# Finding the biaxial strain in the (001) plane at which Sc3CoC4 (Immm) reaches a chosen mean nearest-neighbour distance

This part asks at which biaxial strain in the (001) plane the mean nearest-neighbour distance of Sc3CoC4 (Immm) comes to 1.879 Å, with a tolerance of 0.001 Å. To answer this, calculations were run with PET-MAD-S 1.6 in UPET. Calculations can only be carried out at the following settings: 0, +1.5, +3 and +4.5 %.

Starting at 0 %, the calculated value is 1.868 Å. At this stage the value is too low. Since stretching a crystal usually moves its atoms apart, the search moved to +3 %, and the calculation there gave 1.875 Å. From the last two runs, a straight line would reach the target near +4.7 %. Since the nearest available setting is +4.5 %, the next run uses it and gives 1.879 Å. Since this lies within the tolerance, no further runs are needed.

The following table gathers every run from this section, listed in the order they were made.

| strain (%) | mean nearest-neighbour distance (Å) |
|---|---|
| 0 | 1.868 |
| 3 | 1.875 |
| 4.5 | 1.879 |